In this protocol the minimum direct gap of 10 crystals that contain fluorine is calculated one crystal after the other with LDA in Quantum ESPRESSO until one of them reaches 3.650 eV within 0.200 eV. The structures used here were not relaxed in the present calculations but had previously been relaxed with PBE+D3(BJ).

For every candidate the mean atomic mass is known in advance, and it is given in the table below.

```
candidate        mean atomic mass (u)
CdPtF6 (R-3m)                      53
AsF5 (I4/m)                        28
TaAsF8 (Cmmm)                      41
HfI2F2 (Cmmm)                      94
KYI2F2 (R3m)                       70
H6CNF (R3m)                         6
HfF4 (P2/c)                        51
HfTiF8 (P2)                        38
SiGeN2F2 (Cmmm)                    28
MoAsF (R3m)                        63
```

In earlier results for crystals that contain fluorine, those with a higher mean atomic mass have mostly shown a smaller minimum direct gap, and the selection of candidates relies on this.

For TaAsF8, with which the search opens, the result is 2.756 eV.

The result is below the target, so we continue with AsF5, a candidate with a lower mean atomic mass (28 u), and obtain 3.603 eV.

With this value inside the tolerance, the crystal sought has been found, and the search ends after two runs.